Which of the crystals of space group Pmma has the formation energy we want

The question was which of 14 crystals of space group Pmma comes to a formation energy of −2.0394 eV/atom, within 0.1000 eV/atom. I calculated the formation energy one candidate at a time with PBEsol in Quantum ESPRESSO. I started from the known mean atomic mass of each candidate, listed in the table below.

```json
[
  {"candidate": "WMoO6", "mean atomic mass (u)": 47.0},
  {"candidate": "LaAl4Co", "mean atomic mass (u)": 51.0},
  {"candidate": "FeCoNi2", "mean atomic mass (u)": 58.0},
  {"candidate": "CuAgSn2", "mean atomic mass (u)": 102.2},
  {"candidate": "LaHfNO2", "mean atomic mass (u)": 72.7},
  {"candidate": "Na2Mg2SbAs", "mean atomic mass (u)": 48.5},
  {"candidate": "BaSrRu2O6", "mean atomic mass (u)": 52.3},
  {"candidate": "IrMo", "mean atomic mass (u)": 144.1},
  {"candidate": "TaNbB2O8", "mean atomic mass (u)": 35.3},
  {"candidate": "NiCuSn2", "mean atomic mass (u)": 89.9},
  {"candidate": "TaNbC2", "mean atomic mass (u)": 74.5},
  {"candidate": "NbAg", "mean atomic mass (u)": 100.4},
  {"candidate": "TlPbBrCl2", "mean atomic mass (u)": 112.5},
  {"candidate": "RhW", "mean atomic mass (u)": 143.4}
]
```

Since earlier results for crystals of space group Pmma show that a higher mean atomic mass mostly comes with a higher formation energy, I let this guide the choice.

I started with NiCuSn2, whose formation energy came out at −0.1828 eV/atom.

Being too high, the result pointed to a crystal with a lower mean atomic mass. That was TaNbB2O8, at 35.3 u, with a result of −2.7530 eV/atom.

The last two results, joined by a straight line, point to a mean atomic mass of about 50.5 u. Among the remaining crystals LaAl4Co is closest, with 51.0 u, and it gave −0.5164 eV/atom.

From a straight line through the last two results I estimated a mean atomic mass of about 40.3 u, and WMoO6, at 47.0 u, was the closest one still untried. Its result was −2.0795 eV/atom.

This time the result was −2.0795 eV/atom for WMoO6, close enough to −2.0394 eV/atom, and four runs had been enough.